Our goal is a band gap of 5.7 eV for C (diamond), within 0.1 eV, and the setting we can change is the shear strain between [001] and [110]. We find it by running GFN1-xTB calculations in tblite. The settings available to us are limited to 0, +1.12, +2.25 and +3.38 %, so the search has to stay within these values.

The search starts at 0 %, where the result is 6.0 eV.

With +1.12 %, the next run gives 5.9 eV. We chose this setting because the first run, made at one end of the range, gave a value that was too high, which leaves only the settings on one side.

A linear estimate from the last two runs puts the target at about +3.4 %. The nearest setting we can use is +3.38 %, which gives 5.5 eV.

If we draw a straight line through the last two results, it meets the target at roughly +2.2 %. We take the closest available setting, +2.25 %, and get 5.7 eV.

We have reached 5.7 eV within the tolerance, and the search ends here.